# Pressure needed for the target c-axis Drude plasma energy of HfB2 (P6/mmm)

We look for the pressure at which HfB2 (P6/mmm) has a c-axis Drude plasma energy of 4.706 eV, within 0.006 eV. All runs use PBEsol in Quantum ESPRESSO. At present, runs can be done only at 0, 4, 8, 12 and 16 GPa.

Starting at 12 GPa gives 4.689 eV.

The value is too low. With one run the direction is unknown, so we try 4 GPa, which gives 4.631 eV.

A straight line through the last two results meets the target at about 14.3 GPa, so we run at the nearest available setting, 16 GPa, and get 4.718 eV.

Outcome: no suitable setting. The results for the neighbours 12 GPa and 16 GPa enclose 4.706 eV, both outside the tolerance. 16 GPa is closest, giving 4.718 eV. The line through both results meets the target at roughly 14.3 GPa.